## A worked search: matching a target band gap among crystals of space group R3m that contain selenium

Our question: among 10 crystals of space group R3m that contain selenium, which one has a band gap of 0.96 eV, to within 0.05 eV? Each candidate is calculated separately with PBEsol in Quantum ESPRESSO 7.5. We already have the mean atomic mass for all the candidates, as listed here.

```
candidate    mean atomic mass (u)
GeSb2Te3Se                 111.13
SrZnTeSe                    89.89
Cd3Hg4Se3S4                107.48
BeCdSeS                     58.11
ZnSe                        72.18
NaPTeSe                     65.13
InAgSeS                     83.43
Mg5TeSe2S2                  47.12
Mg4TeSeS2                   45.99
MgCd3SeS3                   67.09
```

Earlier results tell us something helpful about crystals of space group R3m that contain selenium: those with a higher mean atomic mass mostly have a smaller band gap. We let this guide the search.

1. To begin, we take Mg5TeSe2S2, which gives 1.22 eV.
2. Too high. The next candidate should have a higher mean atomic mass, so we take BeCdSeS, at 58.11 u, and get 1.83 eV.
3. Against our expectation, BeCdSeS gives a result further from the target. Clearly more than the mean atomic mass matters here, and we carry on. We are above the target, so we go to SrZnTeSe, whose mean atomic mass of 89.89 u is higher. This gives 0.96 eV.

This crystal matches the target closely enough, and the search is complete.